## Matching a prescribed density within a set of crystals with the antifluorite structure that contain zirconium

To find which of 9 crystals with the antifluorite structure that contain zirconium reaches a density of 2.3 g/cm³ within 0.2 g/cm³, the candidates are calculated one by one with PBE in VASP 6.6.1.

Listed below is the mean atomic mass of each candidate, which is already known.

| candidate | mean atomic mass (u) |
|---|---|
| Ca2Zr | 57 |
| Zr2B | 64 |
| Y2Zr | 90 |
| Zr2Si | 70 |
| Zr2S | 72 |
| Zr2Br | 87 |
| Na2Zr | 46 |
| Zr2Ta | 121 |
| Zr2Mo | 93 |

Among crystals with the antifluorite structure that contain zirconium, a higher mean atomic mass has mostly gone with a higher density in earlier results, and the choice of candidates follows this. The first candidate is Zr2S, with a density of 6.0 g/cm³. With the value too high, Na2Zr follows, having a lower mean atomic mass of 46 u. It gives 2.1 g/cm³. Since the result is close enough to the target of 2.3 g/cm³, this is the crystal sought, found after two runs.